## Finding the pressure that gives Au (fcc) a specified Fermi velocity

For Au (fcc), the pressure is sought at which the Fermi velocity equals 13.89 ×10⁵ m/s within a tolerance of 0.01 ×10⁵ m/s. The calculations are done with PBEsol in SIESTA. A run may be performed at each of the settings 0, 2, 4 and 8 GPa, but at no other setting.

Starting at 0 GPa, the calculation gives 13.77 ×10⁵ m/s.

The first run, at the extreme setting, gave a value that was too low, which leaves only one direction open. The run at 4 GPa comes next and yields 13.88 ×10⁵ m/s.

This lies within the tolerance of the target value, and no further runs are needed.